Out of 14 crystals with the zinc-blende structure, the aim was to find one with a band gap of 1.00 eV, allowing 0.20 eV. Candidates were calculated one after another with r2SCANh in VASP 6.6.1. Before any runs were made, the mean atomic mass of every candidate was available, and the table listed it.

| candidate | mean atomic mass (u) |
|---|---|
| PbSe | 143.1 |
| CdSe | 95.7 |
| RbBr | 82.7 |
| ZnS | 48.7 |
| BAs | 42.9 |
| BeSe | 44.0 |
| CaSe | 59.5 |
| CdTe | 120.0 |
| KBr | 59.5 |
| SrO | 51.8 |
| KCl | 37.3 |
| BeTe | 68.3 |
| ZnSe | 72.2 |
| GaSb | 95.7 |

Earlier data on crystals with the zinc-blende structure showed a higher mean atomic mass mostly paired with a smaller band gap. The next candidate was chosen with this in mind.

The search started with CdTe. Its band gap was 1.65 eV. Since the last result was too high, a candidate with a higher mean atomic mass was taken. For PbSe (143.1 u), 1.20 eV was obtained. The result was within the tolerance of the target, which identified this crystal as the one sought.